You vary the strain along [111] under uniaxial stress for GeC (zinc blende) until its density comes to 5.700 g/cm³ within 0.008 g/cm³. The calculations run in Quantum ESPRESSO with PBE. Only the settings 0, +1.2, +2.4 and +3.6 % are available for runs.

A first calculation at +2.4 % gives 5.644 g/cm³.

So far the result is too low. We know that stretching a crystal usually lowers its density. This tells us which side to search, and the next run uses +1.2 %, which gives 5.699 g/cm³.

With this result the search is complete.